The task is to find, among 11 crystals that contain aluminium, one with a minimum direct gap of 1.503 eV (within 0.070 eV). Candidates are calculated one by one using PBE+D2 in Quantum ESPRESSO. Before the calculations, each structure was relaxed with PBE.

The mean atomic mass of each candidate is known in advance and listed here.

| candidate | structure | mean atomic mass (u) |
|---|---|---|
| Al4Sb3As | P3m1 | 69 |
| Y4AlGa3N8 | P-4 | 44 |
| Al2Ga3Sb2As3 | I-4m2 | 73 |
| Al2GaIn4P7 | R3m | 57 |
| AlGaCu2O4 | P2/m | 36 |
| AlGa3In4N8 | P-4 | 50 |
| ScAlIn2N4 | Cm | 45 |
| Al4AsP3 | Amm2 | 34 |
| AlIn2BN4 | Cm | 40 |
| Al2GaInO6 | R3 | 33 |
| YSc3Al2N6 | Cm | 30 |

Earlier results for crystals that contain aluminium show that those with a higher mean atomic mass mostly have a smaller minimum direct gap. We use this to choose the next candidate. First up is AlGaCu2O4, with a minimum direct gap of 1.296 eV. The result is too low. We move to Al2GaInO6, whose mean atomic mass is lower at 33 u, and get 2.940 eV. Drawing a straight line through the last two results, the target should lie near a mean atomic mass of 36 u. The closest remaining candidate is Al4AsP3 (34 u), which gave 1.470 eV. That fits the target of 1.503 eV. The crystal is found after three runs.